# Finding the share of As replaced by Sb that gives Ga4As3P (P-43m) a set maximum zone-centre vibration frequency

Find, with r2SCAN in VASP, the share of As replaced by Sb that gives Ga4As3P (P-43m) a maximum zone-centre vibration frequency of 343 cm⁻¹ within 2 cm⁻¹. Only the settings 0, 33.3, 66.7 and 100 % are available for runs.

The first run, at 33.3 %, gives 328 cm⁻¹.

The value falls short of the target. A second run at 0 %, to find the direction, gives 343 cm⁻¹.

The target of 343 cm⁻¹ is met within the tolerance, and the search stops here.